# NiAgAsCl (R3m): pressure required for a given density of states near the Fermi level

Objective: a density of states near the Fermi level of 0.661 states/eV per atom ± 0.010 states/eV per atom for NiAgAsCl (R3m), reached by adjusting the pressure. Method: PBEsol, run in VASP. Runs can only be made at the following settings: 0, 5, 10 and 20 GPa.

Starting at 20 GPa, the result is 0.456 states/eV per atom. Setting 5 GPa was chosen next. The first run, at the end of the available range, had given a value below the target, which leaves only settings on one side. The run with 5 GPa gives 0.590 states/eV per atom. The last two runs, joined by a straight line, point to roughly -2.9 GPa. Run at 0 GPa: 0.660 states/eV per atom. The search ends here, since the result is close enough to the target. Total: three runs.